# Finding the biaxial strain in the (001) plane that gives GaAs (zinc blende) the wanted density

Task: find the biaxial strain in the (001) plane at which the density of GaAs (zinc blende) reaches 5.23 g/cm³, within 0.01 g/cm³. Each trial is a PBEsol calculation in SIESTA. Runs can only be set up at the following settings: -3, -2, -1 and 0 %.

Starting at -2 %, the result is 5.30 g/cm³. So far the result is too high, and it is known that stretching a crystal usually lowers its density. The search therefore continues with -1 % and obtains 5.23 g/cm³. The target of 5.23 g/cm³ is now met within the tolerance, and the search is complete.